For LaAl2Ge2 (P-3m1), the biaxial strain in the (0001) plane is changed until the volume per atom is 23.26 Å³, within 0.04 Å³. All runs are done with PBE in CP2K 2026.2. Only the values -1.5, -0.75, 0, +0.75 and +1.5 % can be sampled in the calculations.

The first run, at 0 %, gives 23.04 Å³. The value is too low at this point. We moved to +1.5 %, since stretching a crystal usually gives it more volume. The new value is 23.45 Å³. A straight line through the last two runs reaches the target at about +0.80 %. The nearest available setting is +0.75 %, which gives 23.24 Å³. This is within the tolerance of the target. The search ends here.